# Screening crystals that contain boron for a target bulk modulus

The target is a bulk modulus of 259.04 GPa within 8.00 GPa. Candidates are 15 crystals that contain boron, calculated successively with PET-OMat-S in UPET 0.3.1. From earlier calculations, the candidates have the following formation energies:

| candidate | structure | formation energy (eV/atom) |
|---|---|---|
| Ga2BSb2As | Imm2 | 0.099 |
| FeB2 | P6/mmm | -0.081 |
| Hf6TaB7 | C2/m | -0.451 |
| Al2GaBSb2As2 | Cm | -0.066 |
| WMoB | P3m1 | -0.171 |
| Al2GaBN4 | Ama2 | -0.995 |
| Al2GaB2N5 | R3m | -0.836 |
| CrAlB3 | Cm | -0.096 |
| Ti2Ta4NbVB8 | C2/m | -0.561 |
| Fe3CoB4 | Pm | -0.361 |
| GaInBP3 | Imm2 | -0.084 |
| InBAsP | R3m | 0.122 |
| Sc6SiSnB | P-6 | -0.461 |
| Ga4B3Sb7 | R3m | 0.242 |
| Zr2TiMoB8 | Pmmm | -0.836 |

Earlier results for crystals that contain boron show that a higher formation energy mostly goes with a lower bulk modulus, which guides the choice. First, CrAlB3 is calculated: 212.27 GPa. Too low. A lower formation energy is needed, so Fe3CoB4 (formation energy -0.361 eV/atom) is calculated, giving 263.84 GPa. This crystal meets the target of 259.04 GPa, ending the search after two runs.